This search asks which biaxial strain in the (001) plane gives TiNb2N3 (C2/m) a volume per atom of 10.03 Å³, to within 0.02 Å³. Each step is a PBE calculation in the unnamed code. Only the settings -3.6, -2.4, -1.2 and 0 % are available for calculation.

We start at -2.4 % and obtain 10.15 Å³.

The current value is too high. It is known that stretching a crystal usually gives it more volume, so the search shifts to -3.6 % and finds 10.03 Å³. This result lies close enough to the target of 10.03 Å³, and the search ends after two runs.